Among 14 crystals that contain titanium, we seek one with a formation energy of -3.057 eV/atom (within 0.100 eV/atom). Candidates are calculated singly, with PBE in the unnamed plane-wave code, until one meets this.

The following table shows the volume per atom of the candidates, as found in earlier calculations.

| candidate | volume per atom (Å³) |
|---|---|
| HfTiV2Si8 (Cm) | 14.2 |
| PbTiO3 (I4/m) | 15.3 |
| TiNbNi2Si4 (P2/m) | 13.7 |
| Sr2TiRuO6 (P4/mmm) | 12.2 |
| TiAl2Ni (I4/mmm) | 14.2 |
| TiWSi2 (P-6m2) | 15.0 |
| TiAlWC (R3m) | 13.7 |
| Ca2TiSnO6 (P4/mmm) | 12.6 |
| Zr2TiCrN4 (P2/m) | 10.7 |
| HfTiO4 (Pmmn) | 10.8 |
| TiCo2Sn (Heusler) | 14.1 |
| BaSrCa2Ti4O12 (I4/mmm) | 12.1 |
| HfTi2VSi4 (Pmmm) | 15.0 |
| Zr2TiPb3O9 (Amm2) | 14.3 |

For crystals that contain titanium, previous results indicate that the formation energy is mostly higher where the volume per atom is larger. The search makes use of this when choosing the next crystal.

1. First, HfTiV2Si8 is calculated, giving -0.397 eV/atom.
2. That is too high, so the next candidate is a crystal with a smaller volume per atom: HfTiO4, whose volume per atom is 10.8 Å³. It gives -3.114 eV/atom.

This crystal is therefore the one we were looking for, and no further candidates need checking.